The aim here is to find the thickness of a film with (001) faces at which the minimum direct gap of Cs2Te (Pnma) reaches 1.566 eV, to within 0.010 eV. This was done with calculations using PBEsol in Quantum ESPRESSO 7.5. In practice, runs were possible at the following settings and no others: 5.7, 11.4, 17.1 and 22.8 Å.

The first run, at 17.1 Å, gives 1.771 eV. As the value is too high and the right direction is not yet known, the next run was at 22.8 Å. It gives 1.777 eV.

The value moved away from the target, so 5.7 Å, on the opposite side, was tried next and gives 1.559 eV. This is close enough to 1.566 eV to meet the tolerance, and so the search ended.